Target: an ionisation energy of 5.304 eV, within 0.090 eV, among 11 films that contain sodium. Candidates are calculated one at a time with HSE06@PBE in GPAW 26.7.0. The calculations use structures relaxed earlier with PBE. Previously calculated band gaps of the candidates are as follows.

```
candidate,crystal structure,film,band gap (eV)
Na4ZrCO6(100),C2,9.3 Å,4.352
Na2S(110),antifluorite,11.6 Å,3.078
NaSbSeS(11-20),R3m,8.1 Å,2.058
Na4SnS4(001),P-42_1c,10.5 Å,3.029
KNaTe(001),Pnma,18.7 Å,2.514
Na3HF2(100),C2/m,10.0 Å,4.468
Na2LiGaAs2(110),Cmce,4.6 Å,1.409
Na2ZnGeO4(010),C2/m,7.6 Å,2.979
CsNaCl2(11-20),R-3m,6.7 Å,5.211
RbNaICl(110),P4mm,9.7 Å,4.748
NaC(110),I4_1/acd,4.8 Å,4.778
```

Among films that contain sodium, a larger band gap mostly goes with a higher ionisation energy, according to earlier results. The search uses this.

Candidate 1, NaSbSeS(11-20): ionisation energy 4.901 eV. That is too low. Next comes a crystal with a larger band gap: KNaTe(001), at 2.514 eV. It gives 4.079 eV. The value for KNaTe(001) departs from the target, against expectation from band gap. Other factors matter. The search continues. Being below the target, this points to a crystal with a larger band gap, and Na4ZrCO6(100), at 4.352 eV, yields 5.634 eV. A candidate with a smaller band gap should bring the value down. The next one is Na2S(110), whose band gap is 3.078 eV, and it gives 5.275 eV. This crystal satisfies the search for 5.304 eV. Total: four runs.